Our task is to find the biaxial strain in the (001) plane at which AlGa5P6 (Cm) has a volume per atom of 22.0 Å³, within 0.1 Å³. Calculations with MACE-MPA-0, run in MACE, will answer it. The choice is restricted to 0, +1.5, +3 and +4.5 %, since these are the only settings at which a run can be made.

At 0 %, the starting point, the result is 21.0 Å³. So far the value is too low. Physics gives a clear hint here: stretching a crystal usually gives it more volume. Following that hint, we move to +3 % and obtain 21.7 Å³. The last two points, joined by a straight line, reach the target at about +4.3 %. At +4.5 %, the nearest setting, the result is 22.0 Å³. The search is finished, since this value is close enough to 22.0 Å³. It took three runs.